Density of W3Mo (R-3m) as a function of biaxial strain in the (11-20) plane

We want the biaxial strain in the (11-20) plane that brings the density of W3Mo (R-3m) to 16.42 g/cm³. A deviation of up to 0.03 g/cm³ is accepted. The runs use r2SCAN, in VASP. Bear in mind that the runs are limited to 0, +1.2, +2.4 and +3.6 %.

To begin, we take 0 %. This yields 16.90 g/cm³. The current value is too high. It is known that stretching a crystal usually lowers its density. This points towards +1.2 %, which gives 16.66 g/cm³. A linear estimate from the last two points puts the target near +2.4 %. We run at +2.4 %, the closest setting on offer, and get 16.43 g/cm³. That lies within the tolerance. The search is complete after three runs.